# How the density of HfN (NiAs type) responds to strain along [0001] under uniaxial stress

The target is a density of 14.01 g/cm³ for HfN (NiAs type), with a tolerance of 0.01 g/cm³. The setting varied is the strain along [0001] under uniaxial stress. Each run uses MS-PBEl in VASP. Calculations could be carried out at -2.25, -1.5, -0.75 and 0 % and at no other settings.

At 0 %, the calculation yields 13.88 g/cm³. The value obtained so far is too low. Since stretching a crystal usually lowers its density, the search moves to -0.75 %. This run gives 13.95 g/cm³.

Fitting a straight line to the last two runs points to about -1.39 %. We take -1.5 % as the nearest option. The result is 14.01 g/cm³. The result falls within the tolerance. In total, the search took three runs.

The following table repeats each run from the text above in sequence.

```
strain (%),density (g/cm³)
0,13.88
-0.75,13.95
-1.5,14.01
```